The goal is a lattice parameter c of 17.0943 Å for In2S3 (R-3c), with a tolerance of 0.0500 Å. We vary the share of In replaced by Ga and calculate each case with PBE in the unnamed code. Runs can only be made at 0, 25, 50, 75 and 100 %.

The search begins at 0 %, and this run gives 17.8861 Å.
The first setting tried was the outermost one available. The value it produced was too high. Only one direction is left open. The next run uses 50 % and returns 17.3284 Å.
Following the straight line through the last two runs leads to about 71 %. So the next run is at 75 %, which yields 17.0974 Å.
This is within the tolerance of the target, so the search ends after three runs.